At which biaxial strain in the (0001) plane does the volume per atom of CsNaF2 (R-3m) reach 20.25 Å³, within 0.02 Å³? Calculations with PBE in VASP 6.6.1 are used to answer this. Calculations are available at 0, +0.5, +1 and +1.5 % and at no other settings.

A first calculation is made at 0 % and returns 20.11 Å³. With the current result too low, the next step follows from the fact that stretching a crystal usually gives it more volume. That step is +1 %, and its value is 20.37 Å³. Fitting a straight line to the last two runs gives an estimate of about +0.54 % for the target. With +0.5 % as the nearest available setting, the result is 20.24 Å³. With this result inside the tolerance, the search stops here, having taken three runs.

In the table below, the runs are listed once more, in the order in which they were performed.

| strain (%) | volume per atom (Å³) |
|---|---|
| 0 | 20.11 |
| 1 | 20.37 |
| 0.5 | 20.24 |